The task is to find the strain along [100] under uniaxial stress that gives TiNbAl6 (Cmmm) a mean nearest-neighbour distance of 2.7053 Å within 0.0020 Å. Each run is a PBE calculation in the unnamed code. Runs are restricted to the following settings: -1.5, -1, -0.5 and 0 %.

A first calculation at 0 % returns 2.7139 Å. So far the value is too high. The next setting follows from the fact that stretching a crystal usually moves its atoms apart, which points to −1 %. Its result is 2.6928 Å. The straight line through the two most recent points crosses the target at about −0.41 %. Running at −0.5 %, the nearest option, gives 2.7064 Å. This is close enough to 2.7053 Å, and the search ends after three runs.

Below is each run in turn, in the same order as in the text above.

\begin{tabular}{lr}
\hline
strain (\%) & mean nearest-neighbour distance (Å) \\
\hline
0 & 2.7139 \\
-1 & 2.6928 \\
-0.5 & 2.7064 \\
\hline
\end{tabular}